Determination of the biaxial strain in the (0001) plane at which MoTeSe (P-6m2) attains a target volume per atom

It was to be determined at which biaxial strain in the (0001) plane the volume per atom of MoTeSe (P-6m2) comes to 23.1 Å³ within 0.1 Å³. Calculations were performed with SIESTA 5.4.2 at the LDA level. The accessible settings are restricted to 0, +1.2, +2.4 and +3.6 %, and no runs are possible at any other value.

The starting point was 0 %, for which 21.9 Å³ was found.
A value that is too low has been obtained up to this point. Since stretching a crystal usually gives it more volume, the setting +1.2 % is selected next, and the result is 22.3 Å³.
According to a straight line through the last two runs, the target lies at about +3.6 %. The closest setting available, +3.6 %, gave 23.1 Å³.
With 23.1 Å³ at +3.6 %, the target of 23.1 Å³ is met. The search required three runs.